The task is to find which of 15 crystals that contain indium has a transverse speed of sound of 1.0 km/s, within 0.2 km/s. We calculate the transverse speed of sound for one candidate at a time with PET-MAD-S 1.6 in UPET.

Earlier calculations give the mean nearest-neighbour distance for each of the candidates, as listed below.

```
candidate           mean nearest-neighbour distance (Å)
Al2GaInN4 (Pm)                                   1.9252
YAl2InN4 (P3m1)                                  1.9650
ScAl4InN6 (C2/m)                                 2.0296
In5SbAs3P (R3m)                                  2.6326
Sc3AlInN5 (Cm)                                   2.1625
In8CuAg3 (C222)                                  2.8589
InSb (zinc blende)                               2.8322
Ti6AlInC2 (Fm-3m)                                2.2730
InAg2Sn (P-6m2)                                  2.9613
In3SbP2 (C222)                                   2.6121
Y2InN3 (Immm)                                    2.3864
In10SbAs6P3 (P1)                                 2.6041
Sc6GaInN8 (C2)                                   2.2127
InRh (CsCl type)                                 2.7777
In2Ag2Te3S (C2)                                  2.6300
```

For crystals that contain indium, earlier results suggest that the mean nearest-neighbour distance and the transverse speed of sound move in opposite directions: a larger mean nearest-neighbour distance mostly means a lower transverse speed of sound. The choice of candidate follows this rule.

1. First we calculate In2Ag2Te3S and get 1.5 km/s.
2. That is too high, so we move to a crystal with a larger mean nearest-neighbour distance: InRh, at 2.7777 Å. It gives 2.1 km/s.
3. The result for InRh breaks the rule of thumb, a reminder that the mean nearest-neighbour distance is not the only factor. The search continues. Since the result is too high, the next candidate should have a larger mean nearest-neighbour distance. We take InAg2Sn (2.9613 Å) and get 1.0 km/s.

Its value is close enough to 1.0 km/s, which makes it the crystal we wanted. The search took three runs.